I search for the strain along [010] under uniaxial stress that brings the density of NbW (Cmmm) to 13.527 g/cm³ ± 0.005 g/cm³, calculating with optB88-vdW in CP2K 2026.2. Available settings: -1.5, -0.75, 0, +0.75 and +1.5 %. Calculations at other settings are not possible.

The first run, at 0 %, gives 13.503 g/cm³. So far the result is too low. Because stretching a crystal usually lowers its density, the next run used −1.5 %. It gives 13.553 g/cm³.

Fitting a straight line to the last two runs, I expect the target near −0.72 %. The run at −0.75 %, the nearest option, gives 13.529 g/cm³. This meets the target within the tolerance, which ends the search after three runs.

Table of runs, in order of execution:

```
strain (%)  density (g/cm³)
0                    13.503
−1.5                 13.553
−0.75                13.529
```